This page records a search for the biaxial strain in the (001) plane that gives BaCaNb2O6 (P4/mmm) a density of 5.91 g/cm³, within 0.01 g/cm³. All runs were made with PBEsol in Quantum ESPRESSO. Runs can be performed at the following settings only: -3, -2, -1 and 0 %.

The first run is made at 0 %, and 5.82 g/cm³ is obtained. It is known that stretching a crystal usually lowers its density. With the current value too low, the search was therefore moved to -2 %, which gave 5.99 g/cm³.

A straight line through the last two runs reaches the target at about -1.1 %. The nearest available setting, -1 %, gives 5.90 g/cm³. The result lies close enough to the target, and no further runs are needed. In total, three runs were made.